At which biaxial strain in the (110) plane does the volume per atom of Ag (fcc) reach 18.15 Å³, within 0.02 Å³? Calculations with SevenNet-0 in SevenNet are used to find out. The available settings are limited to -1.5, -0.75, 0, +0.75 and +1.5 %.

We start at +1.5 %, which gives 18.29 Å³. So far the result is too high, and stretching a crystal usually gives it more volume. That points to 0 %, and the run there gives 18.09 Å³. A straight line through the last two runs reaches the target at about +0.45 %. The nearest available setting is +0.75 %, which gives 18.18 Å³. This one has no exact answer. 0 % and +0.75 % sit next to each other and their results enclose 18.15 Å³, but both are outside the tolerance. +0.75 % gives the closest value, 18.18 Å³. Drawing a straight line between the two results, the target would be reached at around +0.50 %.